Minimum direct gap of GaInN2 (P3m1) and the pressure required for a given value

Calculations with PBEsol in FLEUR MaX-R8.1 are carried out at several values of the pressure until the minimum direct gap of GaInN2 (P3m1) lies within 0.01 eV of 0.49 eV. Results can be obtained at 0, 3, 6 and 9 GPa and at no other setting.

A first run at 0 GPa gives 0.31 eV.

The search began at the end of the range. That first value was too low. So the remaining settings all lie on one side. Next comes 3 GPa, which gives 0.38 eV.

Drawing a straight line through the two latest results gives roughly 7.7 GPa. The run is made at 9 GPa, the nearest available, and returns 0.49 eV.

The result meets the target within the tolerance, and the search stops here, after three runs.